The task is to set the pressure so that the volume per atom of InSb (zinc blende) is 26.61 Å³, give or take 0.50 Å³. We use PBEsol calculations in the unnamed code. The runs are limited to -2, -1, 0, 0.9, 9, 15, 22.5 and 30 GPa.

We begin with a run at 0 GPa. It gives 34.63 Å³. The value so far is too high. We know that pressure lowers the volume per atom. So the next run used 9 GPa. It gave 29.88 Å³. Fitting a straight line to the last two runs, we expect the target at about 15.20 GPa. We run at 15 GPa, as close as we can get. The result is 28.03 Å³. The last two runs give a linear estimate of about 19.61 GPa. The nearest available setting is 22.5 GPa. It gives 26.34 Å³. This result is within the tolerance. The search took four runs in total.